# Locating a crystal with a given surface energy among films that contain indium

Using PET-MAD-S 1.6 in UPET 0.3.1, we calculate the surface energy of 10 films that contain indium one at a time until one comes to 0.538 J/m², within 0.040 J/m². We already have the mean nearest-neighbour distance for each candidate from previous calculations:

| candidate | crystal structure | film | mean nearest-neighbour distance (Å) |
|---|---|---|---|
| InN(10-10) | wurtzite | 6.1 Å | 2.065 |
| Ga2InP3(010) | Imm2 | 11.8 Å | 2.370 |
| In6SbAs2P3(10-10) | P31m | 13.0 Å | 2.573 |
| Sc4InN5(100) | C2/m | 18.4 Å | 2.159 |
| Al3In2As2P3(11-20) | R3m | 6.1 Å | 2.393 |
| In2TeS(100) | Pmn2_1 | 4.3 Å | 2.622 |
| In2Si2O7(110) | C2/m | 10.5 Å | 1.718 |
| GaInSb2(11-20) | R3m | 9.1 Å | 2.690 |
| In2Au(111) | antifluorite | 11.6 Å | 2.832 |
| AlGaIn3Sb3N2(010) | Cm | 8.0 Å | 2.216 |

For films that contain indium, previous results suggest that the surface energy is mostly lower where the mean nearest-neighbour distance is larger. The choice is guided by this. The first candidate is InN(10-10), with a surface energy of 1.315 J/m². To bring the value down, we pick Ga2InP3(010), whose mean nearest-neighbour distance of 2.370 Å is larger. This yields 0.834 J/m². A linear estimate based on the last two results suggests a mean nearest-neighbour distance of about 2.558 Å. We therefore calculate In6SbAs2P3(10-10), whose mean nearest-neighbour distance of 2.573 Å is the nearest remaining, and find 0.532 J/m². This result is within the tolerance of the target value, so the search stops, having needed three runs.